This exercise finds the thickness of a film with (11-20) faces giving ScInCdO4 (R3m) a mean nearest-neighbour distance of 2.0963 Å, within 0.0020 Å. All runs are SevenNet-l3i5+D3(BJ) calculations in SevenNet 0.13.0. The choice of settings is limited to 3.4, 5.1, 6.8 and 8.5 Å.

Starting at 5.1 Å gives 2.0644 Å. The result falls short of the target. A second run at 8.5 Å is needed to see the trend, and it yields 2.0966 Å. The value is close enough to the target, so the search ends after two runs.